Search among crystals of two elements for a given band gap

Calculations with LDA in GPAW 26.7.0 were made for one candidate after another, to find among 11 crystals of two elements one with a band gap of 1.4 eV within 0.2 eV. Structural relaxation had been carried out earlier with a different method, HSE06.

The candidates and their known values of mean atomic mass were as follows.

| candidate | structure | mean atomic mass (u) |
|---|---|---|
| AlN | wurtzite | 20.49 |
| RuSi | P2_13 | 64.58 |
| MgC2 | P4_2/mnm | 16.11 |
| Ga2S3 | Cc | 47.13 |
| SiO2 | C222_1 | 20.03 |
| Sn2Te5 | C2/m | 125.06 |
| SnO2 | P6_222 | 50.24 |
| GeO2 | I-42d | 34.88 |
| ZrS2 | Fd-3m | 51.78 |
| ZnS | P4_2/mnm | 48.72 |
| ZnS | wurtzite | 48.72 |

In earlier results for crystals of two elements, those with a higher mean atomic mass had mostly shown a smaller band gap. The candidates were selected on this basis.

First, ZrS2 was calculated, giving 0.4 eV. The result fell short of the target, and GeO2, whose mean atomic mass was 34.88 u, was chosen for its lower mean atomic mass. It gave 3.8 eV. A linear estimate from the last two results placed the target near a mean atomic mass of 46.81 u. The closest remaining candidate was Ga2S3, at 47.13 u, which gave 1.5 eV. The result matched the target of 1.4 eV within the tolerance, so this crystal was the one sought.